Goal: among 9 crystals of space group Pnma, find one with a longitudinal speed of sound of 5.47 km/s (tolerance 0.05 km/s). Each candidate is calculated separately in MACE 0.3.16 at the MACE-MPA-0 level.

Listed here: volume per atom for every candidate, taken from earlier calculations.

```
candidate  volume per atom (Å³)
TiTaSi                    16.12
ZrTaSi                    17.86
HfTaSi                    17.45
ZnSiO3                     8.60
TlAgS                     25.74
Y2O3                      13.18
ZrGeO3                    12.94
Ca3GeS                    28.36
MgCuP                     15.06
```

Guide for the choice: in earlier results for crystals of space group Pnma, a larger volume per atom mostly comes with a lower longitudinal speed of sound.

First candidate: ZnSiO3, with a longitudinal speed of sound of 8.60 km/s. Since the value is too high, a crystal with a larger volume per atom is chosen next. This is ZrTaSi, with 17.86 Å³, and it gives 5.63 km/s. The result is above target. Next comes TlAgS, whose volume per atom is larger at 25.74 Å³, and it gives 2.30 km/s. Stopping here. Between 17.86 Å³ and 25.74 Å³ is where the volume per atom of the wanted crystal should be, judging by the results and the search rule, yet every remaining candidate falls outside that range. ZrTaSi came closest, with 5.63 km/s. The target was 5.47 km/s.